Calculations with PBE, run in CP2K, are used to find the biaxial strain in the (001) plane that brings the density of Pt (fcc) to 20.88 g/cm³, allowing 0.02 g/cm³ either way. The calculations can only be run at a fixed set of settings, however: -1.2, 0, +1.2 and +2.4 %.

The opening run is made at +2.4 % and returns 20.43 g/cm³. So far the value is too low. Since stretching a crystal usually lowers its density, the next setting to try is 0 %, which gives 20.71 g/cm³. The linear estimate from the two latest runs is about -1.5 %. Running at -1.2 %, the nearest possible setting, gives 20.88 g/cm³. That lies within the tolerance, and no further runs are needed.